The task is to find, among 8 crystals of space group P4/mmm, one whose density equals 8.606 g/cm³ to within 0.300 g/cm³. Candidates are calculated one after another with revPBE, using the unnamed plane-wave code. The mean atomic mass is already known for each candidate and is listed in the following table.

\begin{tabular}{lr}
\hline
candidate & mean atomic mass (u) \\
\hline
Zr3TiN4 & 47.20 \\
NiPt & 126.89 \\
NaBi & 115.98 \\
MnPt & 125.01 \\
FePt & 125.46 \\
TaSbSe & 127.23 \\
ZnNi & 62.04 \\
TiO & 31.93 \\
\hline
\end{tabular}

Among crystals of space group P4/mmm, previous calculations indicate that a higher mean atomic mass usually goes with a higher density. This trend informs which candidate to examine next. Beginning with Zr3TiN4, the density is found to be 6.674 g/cm³. Too low, then. Moving to a higher mean atomic mass leads to ZnNi (62.04 u), for which the calculation returns 8.334 g/cm³. This is the crystal the search was meant to find, and it took two runs to reach it.